# Progress on screening crystals that contain fluorine by volume per atom

Which of these 11 crystals that contain fluorine has a volume per atom of 15.6 Å³, within 0.1 Å³? We calculate the volume per atom one candidate at a time with PBE+U in VASP 6.6.1. The mean atomic mass is already known for every candidate and is listed below.

```
candidate,structure,mean atomic mass (u)
Fe3PF12,I4/mmm,26.7
VInAg2F7,Imma,46.8
KGaCoF6,Imma,31.3
Ti2CrCu6F18,P-3m1,32.3
Li2VNiF7,Imma,23.3
Na3Li2CoF8,R-3m,21.0
KV2InF10,Pmma,31.8
MnZn2CrF10,P2_1/c,30.5
VNiAuF6,P4_2nm,46.7
K2MnZnF6,P4/mmm,31.3
BaNaCrF6,P-31c,36.3
```

Among crystals that contain fluorine, a higher mean atomic mass has mostly gone with a larger volume per atom in earlier results, so that is our guide here.

1. Starting with Li2VNiF7, we get a volume per atom of 12.1 Å³.
2. That is too low, so we moved to a crystal with a higher mean atomic mass: VNiAuF6, at 46.7 u. It gives 13.8 Å³.
3. Too low. Going to a higher mean atomic mass, we tried VInAg2F7 (46.8 u) and got 15.6 Å³.

This crystal meets the target of 15.6 Å³, which completes the search.